Using rigid-ion Morse in LAMMPS 22 Jul 2025, I vary the strain along [100] under uniaxial stress until the volume per atom of SrSnO3 (Imma) is 13.552 Å³ to within 0.008 Å³. I can only run the calculations at 0, +0.8, +1.6 and +2.4 %.

At 0 % the result is 13.382 Å³. The current value is too low, and stretching a crystal usually gives it more volume. That points me to +0.8 %, which came out at 13.437 Å³. The last two runs, joined by a straight line, point to about +2.47 %. The closest I can take is +2.4 %, which gives 13.550 Å³. Good enough: the result is within tolerance, and I made three runs in total.